## Selecting from crystals that contain arsenic by volume per atom

Among 10 crystals that contain arsenic, one with a volume per atom within 0.5 Å³ of 24.5 Å³ is sought. Calculations with r2SCAN in the unnamed plane-wave code are run for one candidate at a time. Below, each candidate is shown with its mean atomic mass, which is available in advance.

```
candidate	structure	mean atomic mass (u)
B4As3N	Amm2	35.3
Ga4As3P	Pm	66.8
Ga3AlAs4	Cm	67.0
BAs	zinc blende	42.9
GaB3As4	P-43m	50.2
InAs	I-4m2	94.9
LaAs	CsCl type	106.9
As3S	Cu3Au type	64.2
SiAs3	Cu3Au type	63.2
LaBeAsO	P4/nmm	59.7
```

Guided by earlier results for crystals that contain arsenic, the search assumes that a higher mean atomic mass mostly means a larger volume per atom. The search begins with SiAs3, which gives 18.3 Å³. Too low. The search turns to InAs, whose mean atomic mass of 94.9 u is higher, and finds 28.5 Å³. Since the value is above the target, a candidate with a lower mean atomic mass is chosen: Ga4As3P, at 66.8 u. Its result is 22.1 Å³. That is too low, so a crystal with a higher mean atomic mass comes next: Ga3AlAs4, with 67.0 u. It gives 22.8 Å³. Outcome of the search: no match. From the guiding rule and the results so far, the mean atomic mass sought is between 67.0 u and 94.9 u. Among the candidates that remain untried, none has a value in this range. Of all the computed crystals, Ga3AlAs4 came closest, at 22.8 Å³.